This memo tracks a search: for Na4IrRuO6 (C2), what pressure brings the volume per atom to 11.208 Å³ within 0.040 Å³? Each run uses vdW-DF-cx in SIESTA. Keep in mind that the calculations can only be done at 0, 2, 4 and 6 GPa.

Starting point: 0 GPa, which gives 11.350 Å³.
So far the result is too high. We know that pressure lowers the volume per atom, so that points to 4 GPa as the next setting. It gives 10.935 Å³.
The straight line through the two most recent runs hits the target around 1.4 GPa. At 2 GPa, the nearest available setting, we get 11.128 Å³.
This one does not converge on a setting. The target, 11.208 Å³, lies between what 0 GPa and 2 GPa give, and both are outside the tolerance. 2 GPa comes closest with 11.128 Å³. Linear interpolation suggests about 1.3 GPa would hit it.